I want to know at which biaxial strain in the (010) plane the in-plane stress of PtIrSiGe (Pm) reaches 2.436 GPa, within 0.500 GPa. I answer this with PBEsol calculations in VASP. The available runs cover -1.5, -0.75, +0.75 and +1.5 % and nothing in between.

I start at +1.5 % and get 4.269 GPa. With the value too high, I used what is known from physics: more stretching needs more tensile stress. That pointed me to -0.75 %, and the run gave -2.481 GPa. A straight line through the last two runs reaches the target at about +0.89 %. The nearest setting available is +0.75 %, which gives 2.240 GPa. This lies close enough to the target of 2.436 GPa, and I stopped after three runs.